### Sc3Al2N5 (R-3m): strain along [0001] under uniaxial stress needed for a given volume per atom

At which strain along [0001] under uniaxial stress does Sc3Al2N5 (R-3m) have a volume per atom of 9.98 Å³? Tolerance 0.01 Å³. Runs use PBEsol in VASP. The available settings are -1.5, -1, -0.5 and 0 %. Nothing in between can be run.

At -1.5 % the value is 9.95 Å³. So far the value is too low. We know that stretching a crystal usually gives it more volume. That points to -0.5 %, which gives 10.01 Å³. By a straight line through the last two points, the target lies at about -1.00 %. The run at -1 %, the closest setting available, gives 9.98 Å³. This is within the tolerance of the target. The search ends.